## Search over biaxial strain in the (0001) plane for a target density of CsTmS2 (R-3m)

For CsTmS2 (R-3m), the biaxial strain in the (0001) plane is sought at which the density equals 5.182 g/cm³ to within 0.010 g/cm³. The runs were made in SevenNet with SevenNet-l3i5. The runs are limited to -1, 0, +1 and +2 %, and no other settings can be calculated.

A first run was made at 0 %, giving 5.302 g/cm³.

The value obtained so far is too high. Since stretching a crystal usually lowers its density, the next run is made with +2 %, which gives 5.157 g/cm³.

The target lies between the results at 0 % and +2 %, so +1 % was tried next. It gave 5.228 g/cm³.

The search is concluded without a suitable setting being found. The target, 5.182 g/cm³, falls between the results for +1 % and +2 %, but both lie outside the tolerance. The best result is 5.157 g/cm³, obtained with +2 %, and the target would be reached at about +1.6 % by linear interpolation.